### Searching among crystals that contain tantalum for a crystal with a prescribed minimum direct gap

We search 11 crystals that contain tantalum for a crystal with a minimum direct gap of 2.794 eV, accepting deviations up to 0.050 eV. Each candidate is calculated separately with PBE+D3(BJ) in GPAW 26.7.0. Values of the mean nearest-neighbour distance from earlier calculations are available for all candidates and are listed below.

| candidate | structure | mean nearest-neighbour distance (Å) |
|---|---|---|
| YTaIBr7 | P1 | 2.58 |
| TaAsCl8 | P2 | 2.32 |
| YTaBr7F | P1 | 2.42 |
| TaInCl8 | P2 | 2.34 |
| TaAsF8 | Cmmm | 1.90 |
| TaSbCl8 | P2 | 2.37 |
| TaNbMo2O11 | R3m | 1.80 |
| TaReS4 | Pm | 2.40 |
| Ta2PdBr3N3 | Cm | 2.15 |
| Ta2BiPS4O4 | Cm | 2.06 |
| TaAlCl8 | P2 | 2.22 |

The choice of candidate follows a trend seen in earlier results for crystals that contain tantalum: where the mean nearest-neighbour distance is larger, the minimum direct gap is mostly smaller. As the first candidate we take TaAlCl8. Its minimum direct gap comes out at 2.695 eV. Because the last result is too low, we move to Ta2PdBr3N3, whose mean nearest-neighbour distance of 2.15 Å is smaller. The calculation yields 0.900 eV. Contrary to the guiding rule, Ta2PdBr3N3 moved the result away from the target, indicating that more than the mean nearest-neighbour distance is involved. We continue with the remaining candidates. To raise the value toward the target, a crystal with a smaller mean nearest-neighbour distance is chosen next: TaAsF8, at 1.90 Å, which gives 2.796 eV. That agrees with the target of 2.794 eV closely enough, so this is the crystal in question, and the search stops.